To find at which biaxial strain in the (0001) plane the density of ZrCuPb (P6_3/mmc) comes to 10.525 g/cm³, within 0.020 g/cm³, we ran calculations with PET-OMAD-S in UPET. Calculations can be run only at the following settings: -1.2, 0, +1.2 and +2.4 %.

We start at -1.2 %, which gives 10.633 g/cm³. With the result too high, the choice of the next setting follows from the fact that stretching a crystal usually lowers its density. Running +1.2 % gives 10.412 g/cm³.

A linear estimate from the last two runs puts the target at about 0.0 %. We run the nearest available setting, 0 %, and get 10.516 g/cm³. With this result inside the tolerance, the search for 10.525 g/cm³ is complete after three runs.